**Which value of the biaxial strain in the (001) plane gives Li2CN2 (I4/mmm) the wanted volume per atom**

This section finds the biaxial strain in the (001) plane that gives Li2CN2 (I4/mmm) a volume per atom of 11.08 Å³, within 0.02 Å³. All runs used LDA as implemented in VASP. Only -1, -0.5, 0, +0.5 and +1 % are available as settings for the runs.

We started at 0 %. This gives 10.99 Å³. It is known that stretching a crystal usually gives it more volume. The result so far was too low, so the next setting was +0.5 %. This gave 11.07 Å³. The target was 11.08 Å³, and this result is within the tolerance. The search ended after two runs.